# SrNbSeO2 (P4/mmm): steering its density with the pressure

At which pressure does the density of SrNbSeO2 (P4/mmm) reach 6.35 g/cm³, to within 0.03 g/cm³? Calculations with LDA in SIESTA answer the question. The available runs cover 0, 5, 10 and 15 GPa and nothing in between.

We start at 0 GPa and obtain 5.78 g/cm³.

So far the result is too low, and pressure raises the density. That points the search toward 10 GPa, where the value becomes 6.18 g/cm³.

Drawing a straight line through the last two points puts the target near 14.3 GPa. The closest setting we can use is 15 GPa, and it yields 6.35 g/cm³.

This result falls inside the tolerance, and the search stops here.